**Finding the strain along the line at right angles to a shortest lattice vector under uniaxial stress that gives W2SeS3 (single layer) a chosen mean nearest-neighbour distance**

Target: a mean nearest-neighbour distance of 2.4341 Å for W2SeS3 (single layer), within 0.0005 Å. The setting to vary is the strain along the line at right angles to a shortest lattice vector under uniaxial stress. All runs use GFN1-xTB in tblite 0.8.0. Only -1, -0.5, 0, +0.5 and +1 % can be used. Other settings are not available for runs.

The search starts at 0 %. The result is 2.4321 Å.
The value so far is too low. It is known that stretching a crystal usually moves its atoms apart. The next setting is therefore +1 %. It gives 2.4357 Å.
The last two runs define a straight line. It meets the target near +0.56 %. The run is made at +0.5 %, the nearest setting, and gives 2.4341 Å.
Result at +0.5 %: 2.4341 Å. It meets the target. The search needed three runs.